### Screening crystals that contain oxygen by band gap

We look among 11 crystals that contain oxygen for one whose band gap is 1.30 eV, to within 0.06 eV. Each candidate is calculated separately with PBE+D3(BJ) in VASP. Earlier calculations give the mean nearest-neighbour distance for each candidate, as follows.

| candidate | structure | mean nearest-neighbour distance (Å) |
|---|---|---|
| MoSnTeO8 | P3m1 | 1.813 |
| Hg2TeO3 | Pma2 | 2.013 |
| CdH2O2 | P3m1 | 1.227 |
| TaO2 | R3m | 2.082 |
| Hg6Si2O7 | C2/m | 1.858 |
| MgCd3O4 | P3m1 | 2.119 |
| PtO2 | P6_3mc | 2.045 |
| GaAgSeO | Pmm2 | 2.205 |
| CdGeBr2O2 | Pmm2 | 2.199 |
| PdSO | R3m | 2.193 |
| MgCuO2 | P4/mmm | 1.997 |

For crystals that contain oxygen, earlier results point one way: a larger mean nearest-neighbour distance mostly comes with a smaller band gap. The choice of candidate follows this.

1. CdGeBr2O2 first. Its band gap is 0.00 eV.
2. Since that is too low, we pick a crystal with a smaller mean nearest-neighbour distance, namely MoSnTeO8 at 1.813 Å. It gives 1.54 eV.
3. Linear estimate from the last two results: a mean nearest-neighbour distance of about 1.873 Å. The closest remaining candidate is Hg6Si2O7 (1.858 Å). Result: 1.32 eV.

That settles it. This crystal is the one looked for.